The search covers 11 crystals of two elements, with a density of 3.8 g/cm³, within 0.2 g/cm³, as the aim. One candidate at a time is calculated with r2SCAN+D3(BJ)-ATM in the unnamed code.

The table gives the known mean atomic mass of each candidate.

| candidate | mean atomic mass (u) |
|---|---|
| Sc2C (I4_1/amd) | 34 |
| NbSe2 (P6_3/mmc) | 84 |
| Ta2Se5 (C2/c) | 108 |
| SiO2 (P3_221) | 20 |
| TaC (zinc blende) | 96 |
| SnS2 (P4_2/nmc) | 61 |
| WSe2 (P6_3/mmc) | 114 |
| V2O5 (C2/m) | 26 |
| GaP (wurtzite) | 50 |
| WSe2 (R3m) | 114 |
| SrCl2 (fluorite) | 53 |

For crystals of two elements, earlier results show that a higher mean atomic mass mostly goes with a higher density, and this guides the choice.

First, Ta2Se5 is calculated, giving 7.4 g/cm³.

Since the result is too high, SnS2 is taken next, with its lower mean atomic mass of 61 u. It gives 3.9 g/cm³.

After two runs, SnS2 gives 3.9 g/cm³ and so meets the target.